## Step by step: choosing the pressure for a wanted lattice parameter c in W2SeS3 (P3m1)

Suppose we need the lattice parameter c of W2SeS3 (P3m1) to be 12.05 Å, to within 0.03 Å. At which pressure does that happen? Calculations with LDA in GPAW can tell us. For this question, the allowed settings are 0, 1.5, 3 and 4.5 GPa. A run at any other setting is not possible.

To begin, a run at 0 GPa yields 12.28 Å. So far the value is too high. Since pressure usually shortens the lattice parameters, the next setting should lie on the side this points to, so we try 1.5 GPa. It gives 12.05 Å. That is within the tolerance of the target, so the search is finished.